Which of 10 films with (010) faces has a work function of 5.94 eV, to within 0.02 eV? To answer this, the work function is calculated for one candidate at a time, with r2SCAN+rVV10 in the unnamed code.

Previous calculations provide the mean nearest-neighbour distance of each candidate, and the table below gathers them together.

| candidate | crystal structure | film | mean nearest-neighbour distance (Å) |
|---|---|---|---|
| Pt2SiGe(010) | P2_1/m | 7.3 Å | 2.392 |
| VCoCu(010) | Imm2 | 10.5 Å | 2.436 |
| Al6CoAg(010) | – | 12 Å, Co at the surface | 2.574 |
| FeAsSe(010) | P2_1/c | 8.7 Å | 2.280 |
| Ni2PdIrSi4(010) | – | 12 Å, Pd at the surface | 2.324 |
| HfSnO4(010) | Cmmm | 3.5 Å | 2.035 |
| CoNi2IrSi4(010) | – | 12 Å, Co at the surface | 2.276 |
| Ni2PtIrSi4(010) | – | 12 Å, Pt at the surface | 2.316 |
| AuPdSn8(010) | C222 | 5.8 Å | 2.757 |
| Ni2SiGe(010) | Pmc2_1 | 11.2 Å | 2.275 |

The choice is guided by earlier results for films with (010) faces, in which those with a larger mean nearest-neighbour distance mostly have a smaller work function.

1. The search begins with Pt2SiGe(010), for which the calculation gives 4.88 eV.
2. Since the value falls short of the target, the next candidate should have a smaller mean nearest-neighbour distance. This is Ni2SiGe(010), at 2.275 Å, which yields 4.45 eV.
3. The result for Ni2SiGe(010) moved away from the target, against the rule of thumb, so mean nearest-neighbour distance is not all that counts. The search goes on. As the result lies below the target, the next choice is HfSnO4(010), with a smaller mean nearest-neighbour distance of 2.035 Å. It gives 5.94 eV.

That matches the target, 5.94 eV, and the search ends here.